# Finding the strain along [100] under uniaxial stress that gives Zr3HfS8 (P1) a chosen band gap

This page records a search for the strain along [100] under uniaxial stress at which the band gap of Zr3HfS8 (P1) comes to 0.577 eV, with a tolerance of 0.008 eV. All runs use PBEsol in VASP. The crystal structures were relaxed beforehand with PBE. Only the settings -2.4, -1.6, -0.8 and 0 % are available for runs.

The search begins with a run at 0 %, giving 0.687 eV. With the first run at the end of the available range and its result too high, the search can only move one way. Next is -0.8 %, which gives 0.633 eV. Drawing a straight line through the last two results puts the target at roughly -1.63 %. We therefore run at -1.6 %, the closest setting available, and get 0.582 eV. The result lies within the tolerance, which ends the search after three runs.